Matching a wanted density within crystals that contain aluminium

Which of 10 crystals that contain aluminium has a density of 6.9 g/cm³, within 0.1 g/cm³? To find out, I calculated the density with r2SCAN+D3(BJ) in GPAW for one candidate after another.

The table below gives the known mean atomic mass of every candidate.

| candidate | mean atomic mass (u) |
|---|---|
| AlBAs2 (Pmm2) | 46.9 |
| Al2SeS (R3m) | 41.2 |
| AlGaIn2N4 (Pm) | 47.8 |
| AlB3P4 (Cm) | 22.9 |
| Ga3AlN4 (P-43m) | 36.5 |
| AlInO3 (R3m) | 38.0 |
| AlAg (WC type) | 67.4 |
| AlGa3As3P (R3m) | 61.5 |
| AlP (zinc blende) | 29.0 |
| Al4SbAs2P (Cm) | 51.3 |

For crystals that contain aluminium, the earlier data suggest a pattern: the mean atomic mass and the density mostly rise together. So when I needed a higher density, I looked at candidates with a higher mean atomic mass.

First I calculated Ga3AlN4 and got 5.4 g/cm³. Since the result was too low, the next candidate needed a higher mean atomic mass. I chose Al4SbAs2P, with 51.3 u, and got 3.6 g/cm³. Here Al4SbAs2P went the wrong way, contrary to the rule of thumb. Clearly more than the mean atomic mass matters, and I went on from there. To bring the value up, I turned to a crystal with a higher mean atomic mass. That was AlAg, at 67.4 u, which gave 6.9 g/cm³. With this result within the tolerance, the search is over after three runs, and this is the crystal I was after.